Task: find the biaxial strain in the (001) plane that gave LiYO2 (P2_1/c) a minimum direct gap of 4.28 eV, to within 0.01 eV. The calculations were done with PBE in CP2K 2026.2. Runs could be carried out only at -2.4, -1.2, 0, +1.2 and +2.4 %, so the search was restricted to these settings.

At 0 %, the first calculation gave 4.22 eV. The value was too low. Since one run could not tell us the direction, we tried +1.2 % next and obtained 4.16 eV. A straight line through the last two runs reached the target at about -1.2 %. The nearest available setting was -1.2 %, which gave 4.28 eV. This fell within the tolerance, so the search was complete after three runs.